Finding the thickness of a film with (11-20) faces that gives ZnS (R3m) a target band gap

Using PBEsol+D3(BJ) in SIESTA, we looked for the thickness of a film with (11-20) faces at which the band gap of ZnS (R3m) equals 2.86 eV to within 0.04 eV. The crystal structures used here had been relaxed beforehand with PBE. Because runs can only be done at 3.8, 5.8, 7.7 and 9.6 Å, the question has to be settled at one of these settings.

A first run at 5.8 Å comes out at 2.97 eV.

This is too high, and a single run does not tell us which way to go, so a second run is made at 7.7 Å. It gives 2.85 eV.

That is close enough to the target of 2.86 eV, and no further runs are needed.